Among 11 crystals that contain bromine, one is sought whose mean nearest-neighbour distance lies within 0.030 Å of 2.823 Å. Each candidate is calculated in turn with MACE-MPA-0 in MACE. The candidates with their known mean atomic mass are as follows.

| candidate | mean atomic mass (u) |
|---|---|
| Na2Ag2BrCl3 (Pmm2) | 56.0 |
| RbPb2AsBr2 (P-6m2) | 122.4 |
| K2BrCl (R-3m) | 48.4 |
| LaYBr3Cl3 (P-6) | 71.7 |
| ScAgPBr (R3m) | 65.9 |
| Li12IBr2Cl9 (C2/m) | 28.7 |
| Na3I2Br (P-3m1) | 67.1 |
| SrCaBr4 (R-3m) | 74.6 |
| Tl2BrCl (P4/mmm) | 131.0 |
| BaBrCl (P4/nmm) | 84.2 |
| Li4H3BrO3 (P2_1/m) | 14.4 |

For crystals that contain bromine, previous results show that the mean nearest-neighbour distance is mostly larger where the mean atomic mass is higher. The next candidate is chosen with this in mind. BaBrCl is calculated first, giving a mean nearest-neighbour distance of 3.189 Å. Too high. Moving to a lower mean atomic mass, the search takes Na2Ag2BrCl3, whose mean atomic mass is 56.0 u, and obtains 2.813 Å. This crystal meets the target of 2.823 Å, which concludes the search after two runs.